# Biaxial strain in the (001) plane required for a target mean nearest-neighbour distance in HfTi3N4 (Cmmm)

To find the biaxial strain in the (001) plane giving HfTi3N4 (Cmmm) a mean nearest-neighbour distance of 2.1381 Å (tolerance 0.0020 Å), a series of PBEsol calculations was run in VASP. Settings other than -1, 0, +1 and +2 % cannot be run.

The first run, at 0 %, gives 2.1286 Å. So far the value is too low. It is known that stretching a crystal usually moves its atoms apart. The next setting is therefore +2 %, which gives 2.1448 Å. The linear estimate is +1.2 %. The next run is therefore at +1 %, and it gives 2.1377 Å. The result is within the tolerance, so no further runs are needed. Total: three runs.